# The volume per atom of Ba2SiO4 (Pnma) as the pressure is varied

This section finds the pressure that gives Ba2SiO4 (Pnma) a volume per atom of 15.338 Å³, within 0.050 Å³. All runs used PBEsol as implemented in the unnamed code. Only 0, 1.5, 3 and 6 GPa are available as settings for the runs.

We started at 0 GPa. This gives 15.618 Å³. The current result is too high. Because pressure lowers the volume per atom, the search moved to 3 GPa, which gave 15.073 Å³. From a straight line through the last two results, the target lies at about 1.5 GPa. At 1.5 GPa, the closest setting, the value is 15.330 Å³. This is within the tolerance, and the search ends.